Which of 8 crystals that contain cobalt has a density of states near the Fermi level of 0.7 states/eV per atom, within 0.1 states/eV per atom? Runs with TPSS in Quantum ESPRESSO test one candidate at a time. The structures used here come from a relaxation with r2SCAN. That step came first.

Known mean atomic mass of the candidates:

| candidate | structure | mean atomic mass (u) |
|---|---|---|
| Mg2Co3Ni3C2 | P4mm | 42.6 |
| TiTaCo2Ru2 | Imm2 | 91.5 |
| TiCo3Ru3Mo | P4mm | 78.0 |
| ScCo3B2 | P6/mmm | 40.6 |
| Mg2Co3Ni3C2 | Pmmm | 42.6 |
| MnCo | WC type | 56.9 |
| Co2NiSi6 | P-3m1 | 38.3 |
| TaCo3 | Cu3Au type | 89.4 |

The choice uses a trend seen before in crystals that contain cobalt. Crystals of this kind with a higher mean atomic mass mostly have a higher density of states near the Fermi level. Start with MnCo. The run gives 1.3 states/eV per atom. The last result is too high, so the search moves to a lower mean atomic mass. Co2NiSi6 (38.3 u) gives 0.2 states/eV per atom. Too low. So the next candidate has a higher mean atomic mass. This is Mg2Co3Ni3C2 (P4mm), at 42.6 u. Result: 0.7 states/eV per atom. It meets the target of 0.7 states/eV per atom within the tolerance. The search stops after three runs.